Target: a mean nearest-neighbour distance of 2.424 Å for Ga3As2P (P3m1), within 0.001 Å. Setting varied: strain along [1-100] under uniaxial stress. Method: MACE-MPA-0 in MACE. For this question, the choice is limited to -3, -2, -1 and 0 %, since those are the only settings at which runs are possible.

Run 1 is at 0 % and yields 2.436 Å. The current value is too high, and stretching a crystal usually moves its atoms apart. This points to -1 % as the next setting. The run gives 2.430 Å.

A straight line through the last two runs reaches the target at about -2.0 %. The nearest available setting is -2 %, which gives 2.424 Å. This falls inside the tolerance, so no further runs are needed. In total the search took three runs.